The strain along [0001] under uniaxial stress at which ScAlGaInO6 (R3) reaches a given density

The question here is what strain along [0001] under uniaxial stress brings the density of ScAlGaInO6 (R3) to 5.736 g/cm³, within 0.005 g/cm³. Runs with LDA in the unnamed plane-wave code are used to find it. The data set contains runs for -1.5, -0.75, 0, +0.75 and +1.5 %, and for no other settings.

A first run is made at 0 %. It gives 5.702 g/cm³. Because stretching a crystal usually lowers its density, a value that is too low tells us which side to search next. The next setting is -1.5 %, with a result of 5.745 g/cm³. Since the results at -1.5 % and 0 % lie on either side of the target, a run is made at -0.75 % in between. The result is 5.722 g/cm³. No setting meets the tolerance. The target of 5.736 g/cm³ lies between the results for -1.5 % and -0.75 %, which are neighbouring settings, but neither result is close enough. The closest is -1.5 %, with 5.745 g/cm³. A straight line between the two results reaches 5.736 g/cm³ at about -1.21 %.